For ScSb (rock salt), we search for the biaxial strain in the (110) plane that gives a density of 5.431 g/cm³ within 0.007 g/cm³. The runs use PBE in GPAW 26.7.0. Calculations are available only at -1, -0.5, 0, +0.5 and +1 %.

A first run at 0 % yields 5.452 g/cm³. So far the value is too high. The next setting is +1 %, chosen because stretching a crystal usually lowers its density. It gives 5.386 g/cm³.

A straight line through the last two runs reaches the target at about +0.32 %. The nearest available setting is +0.5 %. It gives 5.419 g/cm³. No setting meets the tolerance. The target of 5.431 g/cm³ lies between the results for 0 % and +0.5 %, two neighbouring settings. The closer one is +0.5 %, with 5.419 g/cm³. A straight line between the two results reaches the target near +0.32 %.